**Finding the right pressure for a chosen lattice parameter a in ReMoS4 (P-3m1)**

We look for the pressure that gives ReMoS4 (P-3m1) a lattice parameter a of 3.168 Å, within 0.001 Å. Each run is a rev-vdW-DF2 calculation in CP2K. Runs were possible at a fixed set of settings only. These were 0, 0.5, 1 and 1.5 GPa.

A first calculation at 0 GPa gives 3.186 Å.
The search tries 0.5 GPa next and gets 3.179 Å. The reason for this choice is simple. The value was too high, and pressure usually shortens the lattice parameters.
A straight line through the last two runs hits the target at about 1.29 GPa. The nearest available setting is 1.5 GPa. It gives 3.168 Å.
That is within the tolerance, and the search ends.